We want the biaxial strain in the (010) plane at which the in-plane stress of VW2CN2 (Cm) comes to 9.79 GPa, give or take 2.00 GPa. Calculations with PET-MAD-S 1.6 in UPET should tell us. For this study, runs are limited to -3, -1.5, +1.5 and +3 %, with nothing in between.

We start at +3 % and get 19.04 GPa.
So far the result is too high. We know that more stretching needs more tensile stress, so that points to -1.5 % as the next setting. It gives -10.12 GPa.
A straight line through the last two runs reaches the target at about +1.6 %. The nearest available setting is +1.5 %, which gives 9.48 GPa.
Close enough to the target of 9.79 GPa, so we are done after three runs.